Among 11 crystals that contain tellurium, we want the one that reaches a maximum zone-centre phonon frequency without LO shift of 157 cm⁻¹, within 9 cm⁻¹. We compute the maximum zone-centre phonon frequency without LO shift with rVV10 in the unnamed code, one crystal after another. The table gives the mean atomic mass of each candidate, which we know from the start:

```
candidate         mean atomic mass (u)
B2TeC (R3m)                       40.3
Pb2TeO (P-4m2)                   139.5
Ga4GeTe7 (P-3m1)                 103.7
Ga2TeSe2 (R3m)                    85.0
NbTeSe (P-3m1)                    99.8
W4Te5S3 (P3m1)                   122.5
TiWTe2S2 (P-6m2)                  91.8
ScSbTe2Se (R3m)                  100.2
GeBiSbTe4 (R-3m)                 130.5
As2Te2Se (R-3m)                   96.8
In2TeSe (R3m)                    109.1
```

If we look at earlier results for crystals that contain tellurium, a higher mean atomic mass mostly comes with a lower maximum zone-centre phonon frequency without LO shift. We choose the next candidate with that in mind.

1. We begin with Ga2TeSe2 and get 211 cm⁻¹.
2. That is too high, so we pick a crystal with a higher mean atomic mass: TiWTe2S2, at 91.8 u, which gives 386 cm⁻¹.
3. That goes against the rule of thumb: TiWTe2S2 takes us away from the target. Clearly mean atomic mass isn't the whole story, so we continue. Since we're above the target, we try W4Te5S3, with its higher mean atomic mass of 122.5 u. It gives 367 cm⁻¹.
4. That lands too high. We choose Pb2TeO, which has a higher mean atomic mass of 139.5 u, and get 131 cm⁻¹.
5. We take a linear estimate through the last two results: a mean atomic mass of about 137.6 u. The best match left is GeBiSbTe4, at 130.5 u, which gives 156 cm⁻¹.

That matches what we want, so this crystal is our answer.